Problem: from 12 films with (11-20) faces that contain nitrogen, find a crystal with an ionisation energy of 5.6 eV (tolerance 0.1 eV). The ionisation energy is computed with PBE in VASP for one candidate at a time.

The mean nearest-neighbour distance of each candidate is known from earlier calculations and is listed below.

```json
[
  {"candidate": "Al5Ga3In2N10(11-20)", "crystal structure": "–", "film": "8 Å, In at the surface", "mean nearest-neighbour distance (Å)": 1.89},
  {"candidate": "MgSnN2(11-20)", "crystal structure": "P-6m2", "film": "3.7 Å", "mean nearest-neighbour distance (Å)": 2.10},
  {"candidate": "ScAl2InN4(11-20)", "crystal structure": "R-3m", "film": "6.2 Å", "mean nearest-neighbour distance (Å)": 1.96},
  {"candidate": "Ca2NCl(11-20)", "crystal structure": "P-3m1", "film": "7.2 Å", "mean nearest-neighbour distance (Å)": 2.39},
  {"candidate": "LiYNCl(11-20)", "crystal structure": "R3m", "film": "7.0 Å", "mean nearest-neighbour distance (Å)": 2.19},
  {"candidate": "Ga2AsN(11-20)", "crystal structure": "R3m", "film": "7.3 Å", "mean nearest-neighbour distance (Å)": 2.07},
  {"candidate": "AlGaB2N4(11-20)", "crystal structure": "P3m1", "film": "4.3 Å", "mean nearest-neighbour distance (Å)": 1.58},
  {"candidate": "ScAlN2(11-20)", "crystal structure": "R-3m", "film": "9.2 Å", "mean nearest-neighbour distance (Å)": 2.00},
  {"candidate": "BN(11-20)", "crystal structure": "wurtzite", "film": "3.8 Å", "mean nearest-neighbour distance (Å)": 1.46},
  {"candidate": "MgIn2N2(11-20)", "crystal structure": "R-3m", "film": "8.3 Å", "mean nearest-neighbour distance (Å)": 2.17},
  {"candidate": "AlN(11-20)", "crystal structure": "–", "film": "8 Å, Al at the surface", "mean nearest-neighbour distance (Å)": 1.85},
  {"candidate": "ZnSiN2(11-20)", "crystal structure": "P3m1", "film": "4.6 Å", "mean nearest-neighbour distance (Å)": 1.76}
]
```

For films with (11-20) faces that contain nitrogen, earlier results suggest that a larger mean nearest-neighbour distance usually comes with a lower ionisation energy, so the choice follows that trend.

We start with MgIn2N2(11-20), which gives 4.2 eV.

The last value is too low. Choosing a smaller mean nearest-neighbour distance leads to ZnSiN2(11-20), with a mean nearest-neighbour distance of 1.76 Å, which gives 5.6 eV.

With a result this close to 5.6 eV, this crystal is the one looked for, and the search is complete.